A search among crystals of space group Cm for a wanted maximum zone-centre phonon frequency without LO shift

The task is to find, among 9 crystals of space group Cm, one whose maximum zone-centre phonon frequency without LO shift equals 371.1 cm⁻¹ within 20.0 cm⁻¹. Calculations with SevenNet-0 in SevenNet are done one candidate at a time. For each candidate, the volume per atom has already been calculated. We collect these values here.

| candidate | volume per atom (Å³) |
|---|---|
| Hf2Ti3MoN6 | 10.432 |
| MgGe2PbN4 | 14.404 |
| GeSn4Pb7 | 39.944 |
| Zn5Te3Se2 | 27.090 |
| Al4Sb3As | 28.330 |
| Zn2Al3InO8 | 10.831 |
| Al4GaB3Sb8 | 24.801 |
| AlMoB3 | 10.310 |
| CaMg2CdTe4 | 37.466 |

Among crystals of space group Cm, a larger volume per atom mostly goes with a lower maximum zone-centre phonon frequency without LO shift. We use this to guide the search.

The starting candidate is Zn5Te3Se2. The value obtained is 188.3 cm⁻¹. This is too low. The next candidate should have a smaller volume per atom. We take Zn2Al3InO8, with a volume per atom of 10.831 Å³. It gives 674.1 cm⁻¹. Too high. We move to a larger volume per atom and select Al4GaB3Sb8, with 24.801 Å³. There the value is 495.6 cm⁻¹. The search ends here without a match. The results so far, together with the rule that guided the search, place the wanted crystal at a volume per atom between 24.801 Å³ and 27.090 Å³. None of the untried candidates lies in that range. The closest result was that of Al4GaB3Sb8, at 495.6 cm⁻¹.